## A screen of crystals that contain nitrogen by density

Which of 12 crystals that contain nitrogen has a density of 4.52 g/cm³, within 0.20 g/cm³? The density is calculated for one candidate at a time. The calculations use SCAN in VASP. For each candidate, the mean atomic mass is known in advance. It is shown below.

\begin{tabular}{lrr}
\hline
candidate & structure & mean atomic mass (u) \\
\hline
HfTiCN & R3m & 63.09 \\
In2AsN & P-4m2 & 79.64 \\
Hf2TiRuN4 & Pmmm & 70.24 \\
TaV2N3 & R32 & 54.14 \\
GaIn5As5N & Cm & 86.04 \\
TiN & P6\_3/mmc & 30.94 \\
NiN & zinc blende & 36.35 \\
TiNbCN & Cm & 41.70 \\
ScAl2Ga2N5 & R3m & 30.84 \\
AlGa2In3N6 & P31m & 49.58 \\
TaNb3N4 & Pmm2 & 64.46 \\
YScN2 & P4/mmm & 40.47 \\
\hline
\end{tabular}

Earlier results for crystals that contain nitrogen show a trend. Those with a higher mean atomic mass mostly have a higher density. This guides the choice. The first calculation is for TiNbCN. It gives a density of 6.60 g/cm³. This lies above the target. A lower mean atomic mass should help. ScAl2Ga2N5 is taken next, with a mean atomic mass of 30.84 u. The result is 4.42 g/cm³. The value lies within the tolerance. The crystal we wanted has been found.